Adjusting the strain along [001] under uniaxial stress to reach a target uniaxial stress in Al4GaP4N (Imm2)

At which strain along [001] under uniaxial stress does the uniaxial stress of Al4GaP4N (Imm2) reach -1.8 GPa, within 0.2 GPa? To answer this I ran calculations with r2SCAN in VASP 6.6.1. Only the settings -2, -1, +1 and +2 % can be run, and no values in between.

The starting point was +2 %, where the result was 2.0 GPa.

With the result too high, I relied on the fact that more stretching needs more tensile stress. That points towards -1 %, which gave -0.9 GPa.

On a straight line through the two latest runs, the target falls at about -1.9 %. The run at -2 %, the closest available, gave -1.8 GPa.

With this result the target is met within the tolerance, after three runs.